## The density of AlFe (CsCl type) as a function of pressure: locating the target

For AlFe (CsCl type), we are looking for the pressure that gives a density of 6.05 g/cm³ within 0.01 g/cm³. Each run is a PBE+D2 calculation in Quantum ESPRESSO. The available settings are 0, 2.5, 5 and 7.5 GPa, and nothing in between can be run.

We started at 0 GPa and got 5.97 g/cm³.

Our current value is too low, and pressure raises the density. That tells us which side to search, so the next setting was 5 GPa, giving 6.14 g/cm³.

A linear estimate from the last two runs points to about 2.4 GPa. The nearest available setting is 2.5 GPa, and it gives 6.05 g/cm³.

With that inside the tolerance, we can stop. The search used three runs altogether.